# Target volume per atom of Zn6SeS5 (P3m1): search over biaxial strain in the (0001) plane

For Zn6SeS5 (P3m1), the biaxial strain in the (0001) plane is to be found at which the volume per atom equals 20.1 Å³ to within 0.1 Å³. The question is answered by calculations with PBEsol, using VASP 6.6.1. No settings other than -1.5, -0.75, 0, +0.75 and +1.5 % were considered in the calculations.

The value obtained in the first run, at 0 %, is 19.7 Å³.

The next run used +0.75 %, which gave 19.9 Å³. This setting was chosen on the side indicated by physics, since stretching a crystal usually gives it more volume and the preceding value was too low.

A straight line through the last two runs reaches the target at about +1.50 %. The nearest available setting is +1.5 %, which gives 20.1 Å³.

The target 20.1 Å³ is thereby reached within the tolerance, and no further runs were made.